### Identifying a crystal with a given band gap among crystals of space group Pnma

The target is a band gap of 6.306 eV ± 0.300 eV. Among 12 crystals of space group Pnma, candidates are calculated one by one using HSE06 (VASP 6.6.1). All structures had been relaxed with PBE prior to these calculations.

The following table lists the known mean atomic mass of each candidate.

```
candidate  mean atomic mass (u)
GeAs2S4                      50
MgAuP                        84
SrCO3                        30
ZrPtSi                      105
PbAs2S4                      69
PbZrO3                       69
BeAl2O4                      18
SnAs2S4                      57
LiMnPO4                      22
LaTeBr                      115
CsAlH4                       27
P2Te3                        89
```

Candidates are ordered using a trend found earlier for crystals of space group Pnma, in which a higher mean atomic mass mostly goes with a smaller band gap.

1. For BeAl2O4, the first candidate, the calculated band gap is 7.956 eV.
2. Since the result is too high, the next candidate has a higher mean atomic mass. SrCO3, with 30 u, gives 6.385 eV.

This crystal meets the criterion. The search ends after two runs.